Among 10 crystals of space group Pmm2 that contain nitrogen, I searched for one with a shear modulus of 220 GPa, within 7 GPa. The calculations used PET-MAD-S 1.6 in UPET, one candidate per run. Here is the formation energy of each candidate, taken from earlier calculations.

| candidate | formation energy (eV/atom) |
|---|---|
| TaVN2 | -1.348 |
| TaNb2VN4 | -1.347 |
| AlGaPN | -0.618 |
| TaMoN2 | -0.892 |
| AlGaBiN | -0.127 |
| NbMoCN | -0.678 |
| AlGaSbN | -0.227 |
| AlGaAsN | -0.473 |
| TiWCN | -0.758 |
| HfNbN2 | -1.520 |

For crystals of space group Pmm2 that contain nitrogen, earlier results link the two properties in opposite directions. Those with a higher formation energy mostly have a lower shear modulus. I picked candidates on that basis. The first candidate is TaVN2. Its shear modulus comes out as 241 GPa. Too high, so I picked TaNb2VN4, whose formation energy is higher at -1.347 eV/atom. Its result is 220 GPa. This is the one. The search among the crystals stops here.